For InF3 (R-3c), the thickness of a film with (11-20) faces is sought that gives a band gap of 2.59 eV to within 0.04 eV. Each setting is evaluated with LDA in SIESTA. The crystal structures were relaxed beforehand with PBEsol. Because the runs were restricted to 5.4, 8.1, 10.8 and 13.5 Å, intermediate settings are not considered here.

For the first run, at 5.4 Å, the value obtained is 3.23 eV. Because the opening run at the extreme end of the range already produced a value above the target, the search could move in one direction only. At 10.8 Å the result was 2.61 eV. This lies within the tolerance, and the search ends.